Which of the 9 crystals of space group P-43m that contain carbon reaches a band gap of 2.86 eV, within 0.10 eV, follows from calculations with PBE in CP2K 2026.2, run for one candidate at a time. Each candidate already has a calculated volume per atom from earlier work, listed here:

```
candidate,volume per atom (Å³)
Si5C3,12.674
Hf3SnC4,16.206
Ga4C,16.847
Si7C,17.466
Sn3C5,13.423
HfSn3C4,16.639
GeC7,7.241
SiC7,6.901
SnC7,8.126
```

In earlier results for crystals of space group P-43m that contain carbon, the band gap is mostly smaller when the volume per atom is larger. The candidates are chosen with this in mind.

Starting with Sn3C5, the search obtains 0.00 eV. That is too low, so the next candidate has a smaller volume per atom: SiC7, with a volume per atom of 6.901 Å³. It gives 2.84 eV. This matches the target of 2.86 eV, and the search ends after two runs.